I ask at which share of Br replaced by Cl the band gap of BeBr2 (Ibam) reaches 6.4 eV, within 0.1 eV, and answer it with rev-vdW-DF2 calculations in VASP 6.6.1. For this question I am restricted to runs at 0, 25, 50, 75 and 100 %.

I start at 0 % and obtain 5.1 eV.
I began at an extreme setting, and the value came out too low. That leaves the settings on a single side, and of these I take 25 % next. The result is 5.3 eV.
The change was in the right direction but too small, so I take 75 % next and obtain 5.9 eV.
The direction was right but the step too short. At 100 %, further on, the result is 6.3 eV.
The result falls inside the tolerance, and I stop the search at this point.